**Screening films with (010) faces for a specified ionisation energy**

Of 13 films with (010) faces, which reaches an ionisation energy of 7.2 eV, within 0.1 eV? Calculations with PBEsol in the unnamed code answer this, one candidate at a time. For each candidate, the band gap from earlier calculations is:

```
candidate          crystal structure    film  band gap (eV)
AlGaO3(010)                       Cc   5.6 Å           3.15
TiGeO4(010)                     Cmmm   6.4 Å           1.82
AlIn2P3(010)                    Imm2  18.2 Å           1.17
AlGaIn2As3P(010)                  Cm   4.1 Å           1.65
SbPO4(010)                    P2_1/m  18.2 Å           3.61
ZnCdTe2(010)                      Cm   4.4 Å           2.15
Ga3InSbAs3(010)                   Cm   8.3 Å           0.91
SrCa4O5(010)                    C2/m   5.1 Å           1.52
PbSO3(010)                    P2_1/m   8.0 Å           2.52
ZnGaAgSe3(010)                    Cm  10.0 Å           1.31
Zn4CdTeSe4(010)                 Imm2   8.2 Å           1.11
Sc4AlN5(010)                    Immm   8.9 Å           0.28
Ge4Sn2Te3Se3(010)                 Cm  18.8 Å           0.31
```

Earlier results for films with (010) faces show that a larger band gap mostly goes with a higher ionisation energy. This guides the choice of candidates.

1. The first candidate is ZnGaAgSe3(010), with an ionisation energy of 5.5 eV.
2. The result lies below the target, so ZnCdTe2(010) is tried next, as its band gap is larger (2.15 eV). It gives 5.4 eV.
3. Against the rule of thumb, ZnCdTe2(010) moved the result away from the target. The band gap does not decide alone. To bring the value up, we go to a crystal with a larger band gap: AlGaO3(010), at 3.15 eV. This gives 7.2 eV.

This meets the target within the tolerance, so the search ends here with this crystal.